For Mg2Zn5CdSe8 (R3m), the question is which biaxial strain in the (0001) plane gives a mean nearest-neighbour distance of 2.473 Å within 0.001 Å. Each run is a PBEsol calculation in SIESTA. The entries for this crystal cover -3, -2, -1 and 0 % and no other settings.

A first calculation at 0 % yields 2.491 Å. So far the value is too high. It is known that stretching a crystal usually moves its atoms apart. Accordingly -1 % is tried next and yields 2.484 Å. A linear estimate through the last two points gives about -2.6 %, so the next run is at -3 %. It yields 2.472 Å. With this run the target of 2.473 Å is reached within the tolerance, after three runs in all.